## Finding the biaxial strain in the (001) plane that gives WMoSi3Ge (P4mm) the wanted mean nearest-neighbour distance

We seek the biaxial strain in the (001) plane at which WMoSi3Ge (P4mm) attains a mean nearest-neighbour distance of 2.582 Å to within 0.001 Å, determining it through LDA calculations in VASP 6.6.1. Only the settings 0, +1.2, +2.4 and +3.6 % are accessible to the calculations, which restricts the comparison to these points.

The first run, at 0 %, gives 2.590 Å. A value that is too high at the very end of the range leaves only the settings on one side to be tried, and the search accordingly moved to +2.4 %, where the result was 2.574 Å.

The last two results, joined by a straight line, point to a setting of about +1.2 %. The nearest one, +1.2 %, gives 2.582 Å. Since this meets the target of 2.582 Å within the tolerance, the search ended here, having required three runs in all.